The study searches 12 crystals that contain boron for one with an elastic constant C33 of 73.83 GPa, within 10.00 GPa. We compute the elastic constant C33 for one candidate after another, using PET-OMat-S in UPET. From earlier calculations, the formation energy of each candidate is known:

```
candidate  structure  formation energy (eV/atom)
AgPt3B        P6/mmm                       -0.22
BN          wurtzite                       -1.24
WB2           P6/mmm                       -0.06
AlB4P4N          R3m                       -0.56
GaBP2            R3m                       -0.15
Ta2Nb2WB5       R-3m                       -0.55
LaVBN         P4/nmm                       -0.82
InBP2           P3m1                        0.15
GaBPN           P3m1                       -0.42
Ga3InBBi5        R3m                        0.29
In4BSb2P3        R3m                        0.20
Ga2BSbAs2       P3m1                       -0.05
```

The search draws on earlier results for crystals that contain boron, in which the elastic constant C33 is mostly lower where the formation energy is higher.

For BN, the first candidate, we obtain an elastic constant C33 of 1021.23 GPa. Too high. The next candidate, In4BSb2P3, has a higher formation energy (0.20 eV/atom) and yields 109.84 GPa. A linear estimate from the last two results suggests a formation energy of about 0.26 eV/atom. Among those left, Ga3InBBi5 is closest with 0.29 eV/atom. Its result is 72.19 GPa. This crystal meets 73.83 GPa, and the search concludes.